Target: a density of 5.66 g/cm³ for Sn (diamond), within 0.01 g/cm³. The biaxial strain in the (001) plane is varied. Runs use LDA in SIESTA. Runs are available only at -1.5, -0.75, 0, +0.75 and +1.5 %.

Run 1 at +0.75 % gives 5.70 g/cm³.
So far the value is too high. The search moves to +1.5 % because stretching a crystal usually lowers its density. Result: 5.66 g/cm³.
Result: +1.5 %, with 5.66 g/cm³. This meets the target.